The goal is a density of 6.008 g/cm³, within 0.300 g/cm³, found among 10 crystals of space group P4/mmm that contain carbon. The density of each candidate is calculated in turn with LDA in Quantum ESPRESSO 7.5. The mean atomic mass of every candidate is already known and listed below.

\begin{tabular}{lr}
\hline
candidate & mean atomic mass (u) \\
\hline
HfNbCN & 74 \\
ZrHfC2 & 73 \\
TaWC2 & 97 \\
Ti2CN & 30 \\
Hf2CN & 96 \\
Zr2CN & 52 \\
TiNbCN & 42 \\
TiTaCN & 64 \\
Y6SiPbC2 & 79 \\
TiCrCN & 31 \\
\hline
\end{tabular}

Among crystals of space group P4/mmm that contain carbon, a higher mean atomic mass has mostly gone with a higher density in earlier results. That guides the choice here. The search opens with TiTaCN, whose density is 10.611 g/cm³. That is too high, so next is a crystal with a lower mean atomic mass. This is TiCrCN, at 31 u, and it gives 5.946 g/cm³. That fits the target of 6.008 g/cm³. The crystal is found after two runs.